Using r2SCAN in VASP, we searched for the pressure at which TiC (rock salt) has a melting point of 3553.54 K, within 20.00 K. Melting points come from a machine-learned potential, with a correction to r2SCAN. Only 0, 3, 6 and 9 GPa are available as settings for the runs.

The run at 6 GPa gives 3436.25 K. Too low. The next run, at 9 GPa, shows which way to go: it gives 3566.08 K. This lies within the tolerance, which ends the search after two runs.